Which of these 12 crystals that contain caesium comes to a band gap of 2.56 eV, within 0.20 eV? Each is calculated in turn with LDA using CP2K. All structures were taken after a relaxation with r2SCAN.

The mean atomic mass of each candidate is already known and listed below.

```
candidate     structure  mean atomic mass (u)
CsHgAs3O6            R3                    59
CsAgCl2            Cmcm                    78
CsNiCl3        P6_3/mmc                    60
CsAsTe2          P4/mbm                   116
Cs2SnCl6          Fm-3m                    66
Cs2Se              Pnma                   115
Cs4GeSnI11Cl         Cm                   120
Cs2NaLaCl6       P4/mmm                    64
CsKCl2             Cmcm                    61
Cs3K2AgSb2         R-3m                   104
CsNaCl2            Cmcm                    57
CsCd4As3           R-3m                   101
```

For crystals that contain caesium, previous calculations show a trend: as the mean atomic mass rises, the band gap mostly falls. A higher mean atomic mass therefore suggests a smaller band gap.

Starting with CsAgCl2, we obtain a band gap of 1.91 eV.

Too low. The next candidate should have a lower mean atomic mass, so we take Cs2SnCl6 (66 u). Its result is 2.44 eV.

Its value matches the target of 2.56 eV within the tolerance, so this is the crystal the search looked for.